Calculations with PBEsol in VASP were run to find the pressure that brought the density of Al2GaAs3 (Imm2) to 4.38 g/cm³ within 0.02 g/cm³. The calculations could be set up at 0, 1.5, 3, 4.5 and 6 GPa and at no other settings.

The starting point was 0 GPa. The result was 4.22 g/cm³. Because pressure raises the density, and because the value so far was too low, the search continued with 3 GPa. This run gave 4.39 g/cm³. The result met the target of 4.38 g/cm³ within the tolerance, so no further runs were made. Interpolated between the runs, exactly 4.38 g/cm³ would have been reached at about 2.82 GPa.